Using Quantum ESPRESSO 7.5 at the PBE level, I search for the biaxial strain in the (001) plane that brings the mean nearest-neighbour distance of BaMnSb2 (I4/mmm) to 3.0381 Å, with a tolerance of 0.0020 Å. For this question I was limited to -2.4, -1.2, 0, +1.2 and +2.4 %.

I start at 0 % and obtain 3.0690 Å. At this point my result was too high. It is known that stretching a crystal usually moves its atoms apart, so the next setting I chose was -2.4 %, and it yielded 3.0378 Å. The result agrees with 3.0381 Å within the tolerance, which concluded the search. In total I made two runs.